Question: which of the 8 crystals of space group Immm that contain silver has a shear modulus of 32.09 GPa, within 0.80 GPa? The shear modulus is calculated with PET-OMat-S in UPET 0.3.1, one candidate at a time. For each candidate, the formation energy is already available from earlier calculations:

| candidate | formation energy (eV/atom) |
|---|---|
| CuAgAu2Sn2 | −0.10 |
| Li4AgCl5 | −1.67 |
| NiCuAg2Sn2 | 0.01 |
| Ag3BrCl2 | −0.52 |
| AgW3 | 0.56 |
| Ag2Mo | 0.60 |
| CuAg3Sn2 | 0.04 |
| NiAg2 | 0.21 |

Among crystals of space group Immm that contain silver, a higher formation energy has mostly gone with a higher shear modulus in earlier results. The choice of candidate follows this trend. For CuAg3Sn2, the first candidate, the shear modulus is 22.38 GPa. The result falls short of the target. Next: NiAg2, whose formation energy is higher (0.21 eV/atom). Result: 31.86 GPa. The result matches the target 32.09 GPa, so this is the crystal looked for. The search stops after two runs.